The question for YO (zinc blende) is at which biaxial strain in the (110) plane its strain normal to the plane reaches 1.743 %, within 0.200 %. We are answering it with PBE calculations in SIESTA 5.4.2. The available settings are -2, -1, +1 and +2 %, and nothing in between can be run.

Starting from −1 %, we get 0.834 %. Our current value is too low, and a crystal that is stretched in a plane usually gets thinner across it. That tells us which side to search, so the next setting was −2 %, giving 1.747 %. That is within the tolerance, so the search ends here after two runs.